Sought here is the biaxial strain in the (010) plane at which Si2GeSn (Pm) attains a mean nearest-neighbour distance of 2.451 Å, within 0.003 Å, as calculated with r2SCAN in the unnamed code. Runs are restricted to 0, +1.5, +3 and +4.5 %, and no intermediate settings can be computed.

A first run at 0 % results in 2.432 Å.

Because stretching a crystal usually moves its atoms apart, a value that is too low calls for a move toward +3 %. The run there gives 2.471 Å.

The last two runs, joined by a straight line, point to about +1.5 %. Taking the nearest setting, +1.5 %, gives 2.452 Å.

This lies within the tolerance, and the search ends here.